Finding the biaxial strain in the (001) plane that gives BaSrZr2O6 (Amm2) a target band gap

We look for the biaxial strain in the (001) plane at which BaSrZr2O6 (Amm2) has a band gap of 4.78 eV, within 0.03 eV, using HSE06@PBE calculations in GPAW 26.7.0. All structures were taken after a relaxation with PBEsol. Calculations are available only at the following settings: 0, +1.2, +2.4 and +3.6 %.

Starting at 0 %, the run gives 5.16 eV. Starting at an extreme setting gave a value above the target. The remaining candidates therefore all lie on one side, and +1.2 % is tried next. The result is 5.03 eV. The linear estimate from the last two runs is about +3.5 %. We take +3.6 %, the nearest setting available, and obtain 4.71 eV. Since the target falls between the runs at +1.2 % and +3.6 %, we try +2.4 %, between them, and obtain 4.87 eV. Between the neighbouring settings +2.4 % and +3.6 % the result passes the target value of 4.78 eV, but neither lies within the tolerance. The best available setting is +3.6 %, which gives 4.71 eV. Interpolating linearly puts the target at about +3.1 %.